Target: an effective electron mass of 0.48 mₑ, within 0.02 mₑ, among 9 crystals that contain sulfur. Method: vdW-DF in SIESTA 5.4.2, one candidate per run. The following values of band gap come from earlier calculations on the candidates.

```
candidate  structure  band gap (eV)
ZnCdSeS         P3m1          0.754
Zr3HfS8        P-4m2          0.925
LaAuS2          Pnnm          1.884
HgS           P3_221          0.696
MgCdSeS         P3m1          1.227
Li8Ge2SO7         Pm          2.587
Li4GeS3O      Cmc2_1          1.606
Li4GeS4         Cmcm          1.843
KPH2SO3           Cm          4.488
```

For crystals that contain sulfur, earlier results suggest that the band gap and the effective electron mass mostly rise together. Candidates with a larger band gap are therefore expected to have a larger effective electron mass.

HgS is calculated first, and its effective electron mass is 0.44 mₑ. The value is too low. We move to a larger band gap and take Zr3HfS8 (0.925 eV), which gives 0.23 mₑ. The result for Zr3HfS8 moved away from the target, against the rule of thumb, so the band gap is not all that counts. The search continues. Since the value is too low, the next crystal should have a larger band gap. The choice is LaAuS2, at 1.884 eV, and it yields 0.48 mₑ. This crystal is the one that was looked for, so the search ends here.